For HfNbO4 (P-4m2), I searched for the strain along [001] under uniaxial stress that gives a mean nearest-neighbour distance of 2.083 Å within 0.001 Å, using calculations with PET-OMat-S in UPET. Runs were possible only at -1, 0, +1 and +2 %, so I had to choose from these values.

My first run, at 0 %, gave 2.076 Å. The value was below the target, but with only one run I did not know in which direction to change the setting. I therefore tried -1 % next and got 2.082 Å. I reached the target at -1 % with a value of 2.082 Å, after two runs.